**A search among crystals of three elements for a chosen effective electron mass**

Which of 14 crystals of three elements has an effective electron mass of 0.747 mₑ, within 0.030 mₑ? To find out, I calculated the effective electron mass of the candidates one at a time with r2SCAN+rVV10 in VASP 6.6.1. Before these calculations, the structures were relaxed with PBE. As a starting point, here are the band gaps of the candidates from earlier calculations.

\begin{tabular}{lrr}
\hline
candidate & structure & band gap (eV) \\
\hline
Cd2TeS & Cm & 0.81 \\
Al2InN3 & Imm2 & 2.05 \\
SiGeO4 & P6\_3 & 4.63 \\
AlGa3P4 & R3m & 1.76 \\
Al5As3P2 & R3m & 1.69 \\
Ga2InN3 & Imm2 & 0.88 \\
Al4Ga3As7 & R3m & 1.21 \\
K3LuI6 & Fm-3m & 3.70 \\
YCuO2 & P6\_3/mmc & 2.91 \\
ZnCO3 & R-3c & 4.17 \\
AlGa4P5 & R3m & 1.85 \\
ScAlO3 & Cm & 4.81 \\
K2TeBr6 & Fm-3m & 2.15 \\
Hf5SiN8 & F-43m & 1.46 \\
\hline
\end{tabular}

The search was guided by a trend seen in earlier results for crystals of three elements, namely that a larger band gap mostly comes with a larger effective electron mass. Starting with AlGa4P5, I obtained an effective electron mass of 0.350 mₑ. This value is too low. A larger band gap was called for, so I chose YCuO2, at 2.91 eV, which gave 0.752 mₑ. This is the crystal I was looking for, so the search ends here.